This section looks for the pressure at which the volume per atom of Ga3Se3N (P-62m) is 24.7 Å³, within 0.3 Å³. All runs use PET-OMat-S+D3(BJ) in UPET. The accessible settings are limited to 0, 1.5, 3 and 4.5 GPa, and no intermediate values can be run.

At 0 GPa, the first run gives 27.5 Å³.

Because pressure lowers the volume per atom, a value that is too high indicates which side to search next. The choice is 3 GPa, giving 23.2 Å³.

Using a straight line through the last two runs, the estimate is about 2.0 GPa. The nearest setting, 1.5 GPa, yields 24.8 Å³.

That result lies within the tolerance, so the search stops here after three runs.